Among 8 crystals of three elements, I looked for one with a transverse speed of sound of 3.909 km/s to within 0.090 km/s. The calculations were done with PBEsol in the unnamed code, one candidate at a time.

We already have the volume per atom of each candidate from earlier calculations. I have listed them here:

| candidate | structure | volume per atom (Å³) |
|---|---|---|
| Ta2Al3C4 | P6_3/mmc | 11.05 |
| Hf2TiO6 | C222 | 22.74 |
| Hf2Nb2C3 | I4/mmm | 13.07 |
| Ta8BC3 | P422 | 12.86 |
| Zn2Ni6C | Fm-3m | 10.39 |
| Cd8Cu3Pt | Pm-3m | 19.90 |
| SrNbO3 | cubic perovskite | 12.97 |
| La2CuAg | P4/mmm | 24.53 |

Among crystals of three elements, a larger volume per atom has mostly gone with a lower transverse speed of sound in earlier results. That helped decide which candidate to try. The first calculation, for Ta2Al3C4, gave 4.350 km/s. Too high, so the search moved to a larger volume per atom. The next candidate, SrNbO3 with 12.97 Å³, gave 3.848 km/s. That matches the target of 3.909 km/s within the tolerance, so this is the crystal I was looking for. It took two runs to find it.